## Selection by minimum direct gap among crystals that contain chlorine

Which of 9 crystals that contain chlorine has a minimum direct gap of 1.994 eV, within 0.100 eV? To answer this, the minimum direct gap is computed for each candidate in turn, with r2SCAN+D4 in the unnamed code. The formation energy of each candidate, known from earlier calculations, is listed in the following table.

```
candidate,structure,formation energy (eV/atom)
K4Br3Cl,Im-3m,-2.0972
RbLiBrCl,R3m,-2.0025
InCuCl4,P2/m,-1.1045
AlCl3,C2/m,-1.8348
Rb4Br3Cl,Im-3m,-2.1278
Bi2SCl2O,P-4m2,-0.9299
Cs4Br3Cl,Im-3m,-2.1917
HgH4C3NCl2,P-1,-0.3136
CdCl2,R-3m,-1.4183
```

Earlier results for crystals that contain chlorine show that a higher formation energy mostly goes with a smaller minimum direct gap. This tendency guided the choice of candidates.

The first candidate is CdCl2, with a calculated minimum direct gap of 4.365 eV. Since the result is too high, Bi2SCl2O is chosen next for its higher formation energy of −0.9299 eV/atom. Its calculated value is 1.944 eV. This crystal is therefore the one sought.